## Selecting from crystals that contain sulfur by effective electron mass

Task: among 12 crystals that contain sulfur, identify one whose effective electron mass is 0.241 mₑ to within 0.020 mₑ. The effective electron mass is obtained with r2SCAN+D4 calculations in VASP, one crystal at a time.

The following table lists the minimum direct gap for each candidate, taken from earlier calculations.

| candidate | minimum direct gap (eV) |
|---|---|
| BiSBr (Pnma) | 2.38 |
| Rb2S (antifluorite) | 2.76 |
| Al4TeSeS2 (P3m1) | 1.83 |
| Ga4TeSeS2 (P3m1) | 0.87 |
| In4TeSeS2 (P3m1) | 0.66 |
| CdHgS2 (P-4m2) | 0.63 |
| In2Se2S (P3m1) | 0.95 |
| ZnHgS2 (P-4m2) | 0.94 |
| Sb2TeSeS (R3m) | 0.87 |
| CsKS (half-Heusler) | 2.88 |
| La2Te2S (R-3m) | 1.53 |
| GaInS2 (P6_3mc) | 1.49 |

Earlier results for crystals that contain sulfur show that those with a larger minimum direct gap mostly have a larger effective electron mass. This guides the choice. The calculation for Al4TeSeS2, taken first, gives 0.496 mₑ. Too high. We therefore take CdHgS2, whose minimum direct gap is smaller (0.63 eV), and obtain 0.075 mₑ. The linear estimate for the minimum direct gap is about 1.10 eV. The nearest candidate left is In2Se2S (0.95 eV), giving 0.250 mₑ. That matches the target within the tolerance, and the search is complete after three runs.